The aim is to find, among 11 films that contain gallium, one with a surface energy of 0.54 J/m², to within 0.05 J/m². The surface energy is calculated with PBEsol in VASP, one candidate at a time. Below is the mean nearest-neighbour distance of each candidate, taken from earlier calculations.

```
candidate,crystal structure,film,mean nearest-neighbour distance (Å)
Al2Ga3P5(11-20),R3m,7.7 Å,2.332
AlGa3As2P2(010),Cm,5.9 Å,2.370
Ga2InSb3(100),I-4m2,8.8 Å,2.677
Ga2InN3(10-10),P-3m1,10.7 Å,1.950
Ga2AsN(110),C2/m,6.8 Å,1.919
Sc2AlGaN4(11-20),P3m1,5.0 Å,1.921
GaInTe2(11-20),R-3m,4.3 Å,2.854
GaBP2(11-20),R3m,3.5 Å,1.978
Ga4Sb3As(010),Cm,6.4 Å,2.550
GaIn2AsP2(010),Imm2,18.4 Å,2.437
Al4GaSb4P(11-20),R3m,6.4 Å,2.567
```

Earlier results suggest that, within films that contain gallium, the surface energy is mostly lower where the mean nearest-neighbour distance is larger. This informs the next choice.

First comes AlGa3As2P2(010). Its surface energy is 0.85 J/m². As the value is above the target, Ga4Sb3As(010) is chosen next for its larger mean nearest-neighbour distance of 2.550 Å. It yields 0.59 J/m². Close enough to 0.54 J/m², so this crystal is the one looked for.